We look for the biaxial strain in the (001) plane at which ScAs (rock salt) has a c-axis Drude plasma energy of 2.54 eV, within 0.01 eV, and run r2SCAN calculations in the unnamed code to find it. We can run the calculations only at -2, -1, +1 and +2 %.

Starting at −1 %, we obtain 2.62 eV.

This is too high, and one run does not show which way to go, so we try +1 % next. It gives 2.54 eV. With this result inside the tolerance, the search is complete.